Here the task is to find the biaxial strain in the (100) plane that brings the minimum direct gap of AlAgS2 (I-42d) to 1.784 eV, with a tolerance of 0.005 eV. The runs are done with PBEsol in VASP 6.6.1. I can only run the calculation at -2, -1, 0, +1 and +2 %, so I will restrict the search to these settings.

To start, I take 0 % and get 1.832 eV. The result lies above the target, and a second run is needed to find the direction. At +2 % it comes out at 1.784 eV. That meets the target 1.784 eV within the tolerance, and I stop.